Goal: find the strain along [0001] under uniaxial stress at which the volume per atom of MgZn2CdS4 (P3m1) reaches 21.21 Å³, within 0.01 Å³. We run PET-OMAD-S calculations in UPET 0.3.1. We can run the calculations only at -3, -2, -1 and 0 %.

We start at 0 % and get 21.37 Å³.
So far the value is too high, and stretching a crystal usually gives it more volume. This points to -2 % as the next setting. It gives 21.20 Å³.
Target reached: -2 % gives 21.20 Å³. Total: two runs.